Searching among crystals of space group Pmn2_1 that contain sulfur for a chosen minimum optical phonon frequency

We look for a crystal with a minimum optical phonon frequency of 32 cm⁻¹, within 2 cm⁻¹, among 10 crystals of space group Pmn2_1 that contain sulfur. Each candidate is calculated separately with PET-MAD-S 1.6, using UPET.

For each candidate, the volume per atom has been computed before. The following table lists these values.

| candidate | volume per atom (Å³) |
|---|---|
| Zn2SeS | 21.1 |
| ZnAg2SnS4 | 23.0 |
| In2TeS | 29.3 |
| Al2SeS | 24.7 |
| CuInS2 | 21.3 |
| InCd2AgS4 | 25.0 |
| Cd2SeS | 27.0 |
| IrAsS | 17.0 |
| AlCd2AgS4 | 23.3 |
| IrBiS | 20.6 |

The search is guided by a trend seen in earlier results for crystals of space group Pmn2_1 that contain sulfur, where a larger volume per atom mostly comes with a lower minimum optical phonon frequency.

Starting with Cd2SeS, we obtain 39 cm⁻¹.

As the result exceeds the target, we turn to a crystal with a larger volume per atom, namely In2TeS (29.3 Å³), which yields 33 cm⁻¹.

This crystal is therefore the one that was looked for, and the search ends here.